Which pressure gives Ge (diamond) a density of 5.581 g/cm³, within 0.020 g/cm³? We address this with Tersoff calculations in LAMMPS. Calculations are available only at 0, 2, 4 and 8 GPa.

We begin with 0 GPa, which gives 5.330 g/cm³. The result to date is too low. The next step follows from the fact that pressure raises the density. Setting 4 GPa gives 5.590 g/cm³. This is within the tolerance, so no further run is needed.